The goal is the biaxial strain in the (001) plane at which NbSiAs (P4/nmm) has an in-plane stress of 4.8 GPa, to within 0.6 GPa. Each run uses PBEsol in VASP 6.6.1. Only -2, -1, +1 and +2 % are open to calculation.

We start at +2 % and get 6.5 GPa. So far the result is too high. We know that more stretching needs more tensile stress. That points to -1 %, which gives -3.8 GPa. The runs at -1 % and +2 % lie on either side of the target. A run at +1 %, between them, gives 3.4 GPa. Between +1 % and +2 % there is no further setting to try. Their results enclose 4.8 GPa but lie outside the tolerance. +1 % comes closest, with 3.4 GPa. Interpolating gives roughly +1.5 %.